Target: a basal-plane Drude plasma energy of 3.81 eV (tolerance 0.02 eV) for Ti (hcp), to be reached by adjusting the biaxial strain in the (0001) plane. Method PBEsol, code unnamed. No settings other than -2.4, -1.6, -0.8 and 0 % can be run.

The search begins at 0 %, which gives 3.91 eV. The value from the first run, taken at a range limit, exceeds the target. The search continues on the one open side with -1.6 %, which gives 3.76 eV. A linear estimate from the last two runs puts the target near -1.07 %. The next run is at -0.8 %, the closest setting available, and gives 3.84 eV. The target, 3.81 eV, lies between the results for -1.6 % and -0.8 %, which are adjacent settings. Both miss the tolerance. Closest: -0.8 % (3.84 eV). A straight line between the two points gives about -1.10 %.